Selecting among crystals that contain oxygen by density

This section searches 9 crystals that contain oxygen for a density of 5.058 g/cm³, with a tolerance of 0.200 g/cm³. The calculations use SevenNet-l3i5 in SevenNet 0.13.0 and proceed candidate by candidate. For each candidate, the mean atomic mass is known in advance, as listed below.

\begin{tabular}{lr}
\hline
candidate & mean atomic mass (u) \\
\hline
Al2SiO5 (P-1) & 20 \\
TiNbPb2O6 (P4/mmm) & 65 \\
Sr2CoWO6 (I4/m) & 51 \\
LiTaSiO5 (C2/c) & 37 \\
Si2CO6 (C2) & 18 \\
KLaZr2O6 (Fm-3m) & 46 \\
TiMoPb2O6 (Fm-3m) & 65 \\
MgBi2O6 (P4\_2/mnm) & 60 \\
NaZnCO3F (P-6m2) & 24 \\
\hline
\end{tabular}

In earlier results for crystals that contain oxygen, the mean atomic mass and the density mostly rise together, so a higher mean atomic mass points to a higher density. This rule informs the choice.

1. The first candidate is TiNbPb2O6. Its density comes out as 8.165 g/cm³.
2. Too high a result points to a crystal with a lower mean atomic mass. The choice is LiTaSiO5, with 37 u. It yields 4.973 g/cm³.

This lies within the tolerance. This crystal is the one that was sought.